Our aim is to find the pressure at which ScAlIn2O6 (R3) has a mean nearest-neighbour distance of 1.956 Å, within 0.002 Å. To this end we carry out a series of PBEsol calculations in GPAW 26.7.0. The calculations, however, can be carried out only at 0, 5, 10 and 15 GPa, so any answer has to come from among these settings.

Our first run is made at 0 GPa and returns 1.990 Å. We know that pressure usually brings the atoms closer together. With the current value too high, this points us toward 10 GPa, and the run there gives 1.956 Å. That falls within the tolerance, so no further runs are needed, and the search is complete after two runs.